Finding the pressure at which InN (wurtzite) reaches a target band gap

To locate the pressure at which InN (wurtzite) attains a band gap of 0.77 eV within 0.01 eV, we performed HSE06 calculations in VASP at several settings. As a preliminary step, the crystal structures had been relaxed with PBEsol, and these structures were then used unchanged. Within the present set of calculations, the setting can take only the values 0, 1.5, 3 and 4.5 GPa, and values in between are not accessible.

The search opens with a run at 0 GPa, which gives 0.73 eV. With the first run placed at the outermost setting and its result below the target, every remaining candidate lies on one side. The next step is 3 GPa, and it gives 0.82 eV. Drawing a straight line through the two most recent results, we estimate that the target is reached near 1.3 GPa. We therefore run at 1.5 GPa, the closest available setting, and obtain 0.78 eV. Since this falls inside the tolerance, the search ends, after three runs in total.

For reference, all runs are summarized below in the order in which they were made.

| pressure (GPa) | band gap (eV) |
|---|---|
| 0 | 0.73 |
| 3 | 0.82 |
| 1.5 | 0.78 |